The aim is to find the pressure at which the lattice parameter b of NbFeSe4 (P2/m) comes to 3.4023 Å, within 0.0010 Å, using rev-vdW-DF2 calculations in VASP. Calculations can be carried out only at the following settings: 0, 1, 2 and 3 GPa.

A first run at 0 GPa yields 3.4267 Å.

Physically, pressure usually shortens the lattice parameters. The value so far being too high, the next run uses 2 GPa and produces 3.4101 Å.

Drawing a straight line through the last two results points to about 2.9 GPa. At 3 GPa, the nearest setting available, the result is 3.4027 Å.

This meets the target of 3.4023 Å within the tolerance, and no further runs are needed after three runs.